The band gap of MgCdSeS (P3m1) was to be brought to 1.53 eV, within 0.01 eV, by choosing the strain along [11-20] under uniaxial stress. Each run used PBEsol+D3(BJ) in GPAW. The crystal structures had been relaxed with PBEsol before these calculations. Runs were possible only at 0, +1.2, +2.4 and +3.6 %.

At 0 %, the first run gave 1.61 eV.

The search opened at an extreme setting. The value there exceeded the target, so the next run moved inward to +1.2 %, which yielded 1.57 eV.

A linear estimate from the last two runs put the target near +2.4 %. The run at +2.4 %, the closest setting available, gave 1.53 eV.

As this lay within the tolerance, the search stopped here, having used three runs.